At which pressure does Ni3PdSiGe (Pmma) have a volume per atom of 12.248 Å³? We accept a deviation of 0.020 Å³. The calculations use PET-OMat-S in UPET. You can run the calculation at 0, 1.5, 3, 4.5 and 6 GPa, but at no other setting.

The first run is at 0 GPa. It gives 12.554 Å³. The current value is too high. Because pressure lowers the volume per atom, the next setting is 3 GPa. This run gives 12.343 Å³. A straight line through the last two runs reaches the target at about 4.4 GPa. The nearest available setting is 4.5 GPa. It gives 12.245 Å³. This is within the tolerance, so the search ends.